This memo describes a search among 10 crystals of space group P-62m that contain nitrogen for a crystal whose band gap is 2.41 eV, within 0.10 eV. Each candidate is calculated in turn with rev-vdW-DF2 in VASP. The following table gives the mean nearest-neighbour distance of the candidates, based on earlier calculations.

| candidate | mean nearest-neighbour distance (Å) |
|---|---|
| B6AsN5 | 1.5118 |
| B6P5N | 1.7231 |
| B6PN5 | 1.4989 |
| Ga5BN6 | 1.7217 |
| ScBN2 | 1.6327 |
| AlBN2 | 1.5569 |
| Al5BN6 | 1.6944 |
| AlB5N6 | 1.4896 |
| GaPN2 | 1.7486 |
| GaInN2 | 1.9068 |

Earlier results for crystals of space group P-62m that contain nitrogen show that those with a larger mean nearest-neighbour distance mostly have a smaller band gap. This guides the choice of candidates.

1. The search begins with GaPN2. Its band gap is 0.00 eV.
2. This is too low, so the next candidate has a smaller mean nearest-neighbour distance: B6PN5, whose mean nearest-neighbour distance is 1.4989 Å. It gives 1.09 eV.
3. Since the value is too low, the next choice is AlB5N6, with a smaller mean nearest-neighbour distance of 1.4896 Å. The result is 3.79 eV.

After three runs, the search ends without a match. The results so far, together with the rule that guided the search, place the wanted crystal at a mean nearest-neighbour distance between 1.4896 Å and 1.4989 Å. None of the remaining candidates falls in that range. The closest result was that of B6PN5, at 1.09 eV.